It was to be determined which of 13 crystals of space group P4/mmm has a volume per atom of 9.18 Å³ within 0.40 Å³. Candidates were calculated one after the other using UPET at the PET-OMAD-S level.

The mean atomic mass was available for every candidate in advance and is tabulated below.

| candidate | mean atomic mass (u) |
|---|---|
| MgAlNi6C2 | 42.75 |
| HfTi3 | 80.52 |
| Sc2V2CuPt | 75.07 |
| SrHfAl2O6 | 41.61 |
| ScAlIr2 | 114.09 |
| ScBN2 | 20.95 |
| CsSnI2Cl | 108.17 |
| Sc6AlB2Sb | 44.01 |
| Hf2SN | 100.76 |
| PdIr | 149.32 |
| OsTcO6 | 47.90 |
| HfPbSO2 | 89.95 |
| ZrHf3N4 | 85.34 |

Since, for crystals of space group P4/mmm, a higher mean atomic mass has mostly been accompanied by a larger volume per atom in earlier results, candidates are chosen with this in view. For HfTi3, calculated first, the result was 17.89 Å³. Since the last result was too high, a candidate with a lower mean atomic mass was taken. For SrHfAl2O6 (41.61 u), 9.92 Å³ was obtained. A result above the target was obtained, so ScBN2 was selected, having a lower mean atomic mass of 20.95 u. The calculation gave 9.12 Å³. This crystal is therefore the one that was sought, and the search is ended.